# Finding the share of N replaced by C that gives HfN (rock salt) a chosen lattice parameter b

The aim here is a lattice parameter b of 3.259 Å for HfN (rock salt), to within 0.004 Å, by adjusting the share of N replaced by C. Each trial is a calculation with PET-OMat-S in UPET 0.3.1. Only the following settings can be computed: 0, 33.3, 66.7 and 100 %.

A first calculation at 33.3 % yields 3.238 Å. This falls short of the target. One result alone cannot tell us the direction to go, so we try 0 % next and get 3.206 Å. Drawing a straight line through the two most recent results points to about 55 %. We take the closest setting, 66.7 %, and get 3.261 Å. That result lies within the tolerance, and the search ends here, after three runs.